This memo tracks a search over 13 crystals that contain indium. Target band gap: 0.5 eV, within 0.1 eV. Runs use HSE06@PBE in GPAW, one crystal at a time. The crystal structures were relaxed beforehand with PBEsol.

The mean atomic mass of each candidate is already known:

| candidate | structure | mean atomic mass (u) |
|---|---|---|
| GaIn3C6N12 | R3 | 29.74 |
| AlIn2SbP2 | I-4m2 | 73.39 |
| GaIn4AsP4 | Cm | 72.78 |
| AlIn3S6 | R3 | 56.38 |
| InB5As6 | Cm | 51.53 |
| Al2InSbP2 | I-4m2 | 58.75 |
| Ga3InC6N12 | R3 | 25.64 |
| Ga2InBN4 | Cm | 40.14 |
| In2Au2Se3O3 | C2 | 90.85 |
| Ga3InAs4 | P-43m | 77.96 |
| YInN2 | C2/m | 57.94 |
| In2HgS4 | spinel | 79.78 |
| LiIn2AgTe4 | I-4 | 106.86 |

Earlier results on crystals that contain indium are used here. In that group, the band gap is mostly smaller where the mean atomic mass is higher.

Start: GaIn4AsP4, with a band gap of 1.2 eV. Above target. Next candidate: In2Au2Se3O3, whose mean atomic mass is higher at 90.85 u. Result: 0.5 eV. This crystal fits the target 0.5 eV. The search ends here, after two runs.